Screening crystals of space group R-3m by band gap

We search 13 crystals of space group R-3m for a band gap of 0.95 eV within 0.10 eV, computing one candidate at a time with LAK in VASP. The crystal structures were relaxed with r2SCAN before these calculations. For each candidate you already know the mean atomic mass, as listed here.

| candidate | mean atomic mass (u) |
|---|---|
| Ga4C3 | 44.99 |
| RbBiO2 | 81.61 |
| Cu3Pd3Sn2 | 93.41 |
| KBiO2 | 70.02 |
| LiBiO2 | 61.98 |
| MgCdO2 | 42.18 |
| CaCN2 | 20.03 |
| NaBiO2 | 65.99 |
| MgSn3C4N8 | 33.78 |
| Ta2Nb3As5 | 101.52 |
| NaSn2As2 | 82.05 |
| Sn2SO3 | 52.91 |
| Sn2Se3S | 84.40 |

Past results for crystals of space group R-3m guide the search. In these crystals a higher mean atomic mass mostly means a smaller band gap. Sn2SO3 comes first, with a band gap of 2.63 eV. The value is too high. Next is Cu3Pd3Sn2, whose mean atomic mass of 93.41 u is higher, and the result is 0.00 eV. The last two points suggest, on a straight line, a mean atomic mass of roughly 78.78 u. Among the remaining crystals RbBiO2 is closest, at 81.61 u. Its result is 1.30 eV. From a linear estimate, the target sits at a mean atomic mass of about 84.79 u. Sn2Se3S, with 84.40 u, is the nearest candidate left and gives 0.95 eV. The value is close enough to 0.95 eV, so this crystal is the answer.